# Search among crystals of space group P6_3/mmc for a target Debye temperature

Which of 14 crystals of space group P6_3/mmc has a Debye temperature of 619 K, within 20 K? The Debye temperature is calculated with PBEsol in VASP, one candidate at a time.

Values of the volume per atom from earlier calculations are collected below for all candidates.

```
candidate  volume per atom (Å³)
Ca                         40.7
ScN                        13.2
Ti3Ga                      15.7
AlCuO2                      9.9
GaBiO3                     13.5
BaAgSb                     30.3
Zr2GaC                     16.6
KCuTe                      28.0
LiAuSn                     18.9
TiAlAg                     16.1
GaAuO2                     12.0
LaAl3C3                    13.3
SrAgP                      22.5
ZrAs                       19.9
```

Earlier results for crystals of space group P6_3/mmc show that those with a larger volume per atom mostly have a lower Debye temperature, and this guides the choice.

1. The first candidate is KCuTe, with a Debye temperature of 231 K.
2. Too low. Next comes AlCuO2, whose volume per atom is smaller at 9.9 Å³, and it gives 620 K.

This is within the tolerance of the target, so this crystal is the one sought.